The volume per atom of NiS (NiAs type) is to be brought to 13.387 Å³, with a tolerance of 0.004 Å³, by varying the strain along [1-100] under uniaxial stress. All values are obtained from MACE-MPA-0 calculations in MACE 0.3.16. The settings at which a calculation may be performed are restricted to -2.4, -1.6, -0.8 and 0 %.

The search is begun at 0 %, where 13.468 Å³ is found. It is known that stretching a crystal usually gives it more volume. With the current value too high, the setting is therefore moved to -0.8 %, and 13.440 Å³ is obtained. If the last two points are joined by a straight line, the target is met at roughly -2.31 %. At -2.4 %, the nearest setting that can be used, the result is 13.386 Å³. This value is accepted, as it lies within the tolerance of the target.